For WMoN (R3m), the volume per atom should reach 11.797 Å³, within 0.009 Å³. The pressure needed is found with AM05 in SIESTA. The choice is limited to 0, 1.5, 3, 4.5 and 6 GPa, since runs are possible only there.

A first run at 0 GPa yields 11.848 Å³.

So far the result is too high, and pressure lowers the volume per atom. The search therefore continues with 1.5 GPa, giving 11.799 Å³. This meets the target of 11.797 Å³ within the tolerance after two runs.